Screening crystals that contain bromine for a target density

The aim is to find which of 15 crystals that contain bromine has a density of 4.726 g/cm³, within 0.100 g/cm³. The density is calculated with PBEsol in SIESTA 5.4.2, one candidate at a time. For all candidates, the mean atomic mass is known beforehand:

```
candidate             mean atomic mass (u)
Sc2BrNF2 (P-6m2)                     36.97
Cs2Pb2I3Br3 (Cmmm)                  130.06
Li4H3BrO3 (P2_1/m)                   14.43
Li4BrN (R-3m)                        20.28
Cs2NaYBr6 (Fm-3m)                    85.71
Zr2HfWBr12 (R-3m)                    93.98
BaBrF (P4/nmm)                       78.74
Li4Br3Cl (Pm-3m)                     37.87
CsRbLi4Br6 (C2/m)                    60.46
NaLi3AgBr2Cl3 (Imm2)                 41.78
K2TiBr2Cl4 (Imm2)                    47.52
Ta2Br (C2/m)                        147.27
Cs4GePb3Br12 (Im-3m)                109.24
Na4LiBr5 (I4/mmm)                    49.84
Rb2TeBr6 (Fm-3m)                     86.44
```

For crystals that contain bromine, earlier results show mean atomic masses and densities rising together in most cases, and the choice of candidates follows this. The search begins with Li4Br3Cl, at 3.266 g/cm³. Too low, so we move to a higher mean atomic mass: CsRbLi4Br6, with 60.46 u, gives 3.608 g/cm³. Linear estimation from the last two results suggests a mean atomic mass near 134.31 u. Among the remaining crystals, Cs2Pb2I3Br3 with 130.06 u is closest and gives 4.756 g/cm³. This is within tolerance of the target, 4.726 g/cm³, so this crystal is the one sought. The search took three runs.